## Finding the share of Si replaced by Ru that gives SiO2 (rutile) a set density

The question is which share of Si replaced by Ru brings the density of SiO2 (rutile) to 4.6 g/cm³, within 0.2 g/cm³. Each run uses PBEsol in VASP. Only the settings 0, 25, 50, 75 and 100 % are available for runs.

The search starts at 0 % and gets 4.2 g/cm³.

The first run used the extreme setting and gave a value that is too low, so only settings on one side remain. The next is 50 %, which gives 5.9 g/cm³.

One side of the target is at 0 %, the other at 50 %. The run at 25 %, between them, gives 5.1 g/cm³.

No setting meets the target of 4.6 g/cm³. It lies between the results of the neighbouring settings 0 % and 25 %, but neither is within tolerance. The closest is 0 %, at 4.2 g/cm³. A straight line between the two results reaches the target at about 11 %.